The task is to determine the biaxial strain in the (010) plane that brings the volume per atom of HfSnPb2O6 (Pmm2) to 14.01 Å³ ± 0.03 Å³, by calculations with r2SCAN in VASP 6.6.1. Results can be obtained at -2, -1, 0, +1 and +2 %, but not at intermediate settings.

Run one is made at +1 % and gives 14.17 Å³.

The current result is too high, and stretching a crystal usually gives it more volume. This points to 0 % as the next setting. The run there gives 13.99 Å³.

The target was 14.01 Å³. This result is within the tolerance, so no further run is needed.

An interpolation between the runs places the exact value of 14.01 Å³ near +0.11 %.